Matching a given band gap among crystals of space group Amm2 that contain sulfur

Among 8 crystals of space group Amm2 that contain sulfur, the one with a band gap of 0.623 eV, within 0.040 eV, is sought. Candidates are calculated one after another with PBE, using FLEUR. The following table gives the known mean atomic mass of every candidate.

\begin{tabular}{lr}
\hline
candidate & mean atomic mass (u) \\
\hline
Cd4SeS3 & 78.10 \\
Zn2Cd2SeS3 & 66.34 \\
Hg4SeS3 & 122.19 \\
Zn4SeS3 & 54.58 \\
Zn4TeS3 & 60.66 \\
Cd2Hg2SeS3 & 100.14 \\
La4Se3S2O2 & 80.79 \\
Mg2Zn2TeS3 & 50.39 \\
\hline
\end{tabular}

Among crystals of space group Amm2 that contain sulfur, earlier calculations indicate that those with a higher mean atomic mass generally have a smaller band gap, and the selection was made on this basis.

1. The first candidate is Mg2Zn2TeS3, with a calculated band gap of 1.027 eV.
2. The value exceeds the target. The next candidate therefore has a higher mean atomic mass: Zn4TeS3, at 60.66 u, which gives 0.640 eV.

As the result lies within the tolerance, the search ended with this crystal.